# Finding the biaxial strain in the (001) plane that gives Y3Sc2InN6 (Cm) a target strain normal to the plane

Calculations with SevenNet-l3i5 in SevenNet 0.13.0 are used to find the biaxial strain in the (001) plane at which Y3Sc2InN6 (Cm) has a strain normal to the plane of -0.7 %, within 0.1 %. Runs are available only at the following settings: -2, -1, +1 and +2 %.

At -2 %, the first run yields 1.4 %. The result is too high, and because a crystal that is stretched in a plane usually gets thinner across it, the search moves to -1 %. This run gives 0.7 %. From the last two runs, a linear estimate places the target at about +1.0 %. At +1 %, the nearest setting available, the result is -0.6 %. The result matches the target -0.7 % within the tolerance, so no further runs are needed.